For GaAs (wurtzite), the shear strain between [0001] and [1-100] is varied until the band gap comes to 0.42 eV, within 0.01 eV. The calculations use PBEsol in VASP. Calculations are limited to 0, +1.8, +3.6 and +5.4 %.

At 0 %, the result is 0.44 eV. The value from the first run, taken at a range limit, exceeds the target. The search continues on the one open side with +1.8 %, which gives 0.42 eV. That meets the target of 0.42 eV. Search complete.